Matching a wanted density within crystals of space group P6/mmm

I searched 10 crystals of space group P6/mmm for a density of 14.06 g/cm³, with a tolerance of 0.30 g/cm³, calculating one candidate at a time with optB88-vdW in SIESTA. The mean atomic mass is already known for every candidate, as listed below.

| candidate | mean atomic mass (u) |
|---|---|
| IrPb | 199.7 |
| LaZn5 | 77.6 |
| SrZn5 | 69.1 |
| CaZn5 | 61.2 |
| NiGe | 65.7 |
| LaIr3Pb2 | 188.3 |
| YCu5 | 67.8 |
| CuGe | 68.1 |
| TaB2 | 67.5 |
| RhPb | 155.1 |

For crystals of space group P6/mmm, earlier results show that those with a higher mean atomic mass mostly have a higher density, so I used that to guide the choice. I started with CaZn5, which gives 6.02 g/cm³. The value is too low, so LaIr3Pb2 is tried next for its higher mean atomic mass of 188.3 u. It gives 14.19 g/cm³. That matches 14.06 g/cm³, so this is the crystal I was after, found in two runs.